## A search among crystals of space group P3m1 for a chosen mean nearest-neighbour distance

Of 12 crystals of space group P3m1, the aim was to identify one with a mean nearest-neighbour distance of 1.9551 Å, to within 0.0200 Å. The mean nearest-neighbour distance was obtained with CHGNet 0.3.0 in the chgnet package, candidate by candidate. For all candidates, the mean atomic mass had already been established. It is listed below.

| candidate | mean atomic mass (u) |
|---|---|
| ZnGeN2 | 42 |
| ZrVCN | 42 |
| In2SbAs | 107 |
| ZnSnN2 | 53 |
| Ga3AlN4 | 37 |
| AlGaSbP | 62 |
| ZnSiN2 | 30 |
| GaAlN2 | 31 |
| AlIn4BN6 | 48 |
| AlGa2As3 | 65 |
| Cs2KScV2O8 | 41 |
| ScGaIn2N4 | 50 |

The choice was guided by earlier results for crystals of space group P3m1, in which a higher mean atomic mass mostly went with a larger mean nearest-neighbour distance. Starting with Cs2KScV2O8, the mean nearest-neighbour distance was found to be 2.0449 Å. This was too high, so a crystal with a lower mean atomic mass was tried next: Ga3AlN4, with a mean atomic mass of 37 u. It gave 1.9409 Å. This crystal therefore matched the target of 1.9551 Å, and the search was complete after two runs.